One of 13 crystals with the half-Heusler structure is to be identified whose elastic constant C12 comes to 80 GPa, within 5 GPa. The candidates are calculated in turn with PET-OMAD-S in UPET.

For each candidate, the table below gives the volume per atom obtained in previous calculations.

```
candidate,volume per atom (Å³)
VRuSi,15.0
NaSrP,28.4
AlCuRu,14.7
NbRuSi,16.7
MgAuSn,22.0
ScAuGe,19.8
LiAlSi,17.1
MgAgBi,24.3
HfPdSn,20.7
LiHgP,18.5
LuHgSn,26.0
NbFeBi,18.1
YPtP,20.1
```

Earlier results for crystals with the half-Heusler structure show that those with a larger volume per atom mostly have a lower elastic constant C12. This guides the choice of the next candidate. The first candidate is VRuSi, whose elastic constant C12 comes out as 181 GPa. Since the value is too high, the search moves to a larger volume per atom and takes MgAuSn (22.0 Å³), which yields 56 GPa. The last two results, connected by a straight line, point to a volume per atom of about 20.7 Å³. The next candidate is therefore HfPdSn, whose volume per atom of 20.7 Å³ is closest. Its result is 106 GPa. No match was found. The volume per atom of the wanted crystal should fall between 20.7 Å³ and 22.0 Å³, judging by the results so far and the guiding rule, and no candidate left untried lies in that interval. Among the crystals computed in three runs, MgAuSn came closest, with 56 GPa.